# What pressure gives NaHF2 (R-3m) the minimum optical phonon frequency we are after

The question is simple: for which pressure does the minimum optical phonon frequency of NaHF2 (R-3m) come to 177 cm⁻¹, within a margin of 2 cm⁻¹? Calculations with PBEsol in VASP supply the answer. Only certain settings are open to the calculations here, namely 0, 2, 4 and 6 GPa.

Starting at 2 GPa, we obtain 167 cm⁻¹. This is below the target, but one run alone cannot say in which direction to move. A second run at 0 GPa gives 155 cm⁻¹. The linear estimate from the two latest runs is about 3.7 GPa. Running at 4 GPa, the nearest possible setting, gives 177 cm⁻¹. The run at 4 GPa, with 177 cm⁻¹, meets the target, so we can stop after three runs.